## SnC (wurtzite): thickness of a hydrogen-capped film with (11-20) faces required for a target band gap

We seek the thickness of a hydrogen-capped film with (11-20) faces at which the band gap of SnC (wurtzite) reaches 3.0 eV within 0.1 eV, using calculations with PBE in VASP 6.6.1. The calculations use structures previously relaxed with PBEsol. The accessible settings are limited to 5.3, 7.1, 8.9 and 10.7 Å.

Starting at 8.9 Å, the result is 2.2 eV. This is too low, and one run does not show which way to go, so a second run is made at 7.1 Å. It gives 2.6 eV. The last step went the right way but not far enough, so the next run is at 5.3 Å, further on. It gives 3.0 eV. The result matches the target of 3.0 eV within tolerance, and no further runs are needed.